This search seeks the share of Ta replaced by Nb for which NaTaO3 (cubic perovskite) has a density of 6.931 g/cm³, with a tolerance of 0.100 g/cm³. Each run is an LDA calculation performed in VASP. Calculations are available only at the following settings: 0, 25, 50, 75 and 100 %.

The initial setting is 50 %. This gives 5.729 g/cm³.
The result lies below the target. To establish which way to proceed, the calculation is repeated at 25 %, with the result 6.325 g/cm³.
Although the change was in the right direction, the target was not reached. Continuing to 0 % yields 6.920 g/cm³.
The target of 6.931 g/cm³ is thereby met within the tolerance, and the search stops here.